To find the share of Cd replaced by Zn at which Cd4Te2SeS (Pmm2) attains a lattice parameter b of 8.8489 Å, within 0.0300 Å, we performed a series of PBE calculations with VASP. Since runs are possible only at 0, 25, 50, 75 and 100 %, the answer is restricted to these values.

Starting at 50 %, we obtain 8.7064 Å. As this falls short of the target and the direction of the dependence was not yet known, we made a second run at 100 % and obtained 8.3521 Å.

From a linear estimate through the previous two runs, the target should lie at about 30 %. The closest setting that can be used is 25 %, and it gives 8.8485 Å. This is close enough to the target of 8.8489 Å to fall within the tolerance, which ended the search.